The question addressed was at what share of P replaced by Sb the bulk modulus of GaInP2 (R3m) would be 58 GPa, with a tolerance of 1 GPa. It was answered by a series of SevenNet-l3i5 calculations in SevenNet. The calculations were restricted to 0, 50, 75 and 100 %, and no other settings were available.

A first calculation was carried out at 75 % and gave 36 GPa. The value was below the target. To establish the direction of change, a second run was made at 0 %, and it gave 58 GPa. The value was within the tolerance, so the search concluded after two runs.